## Protocol: the strain along [110] under uniaxial stress needed for a target volume per atom of CsAu (CsCl type)

I want to find the strain along [110] under uniaxial stress at which CsAu (CsCl type) has a volume per atom of 42.0 Å³, within 0.1 Å³. For this, I run PBE calculations in the unnamed code. The protocol allows runs at -2, -1, 0, +1 and +2 % and at no other settings.

The first run, at 0 %, gives 41.8 Å³. The result so far is too low. Since stretching a crystal usually gives it more volume, I move to +2 %, which gives 42.2 Å³. I estimate the target at about +1.0 % with a straight line through the previous two runs. Running at +1 %, the nearest setting, I obtain 42.0 Å³. The result lies within the tolerance. I end the search after three runs.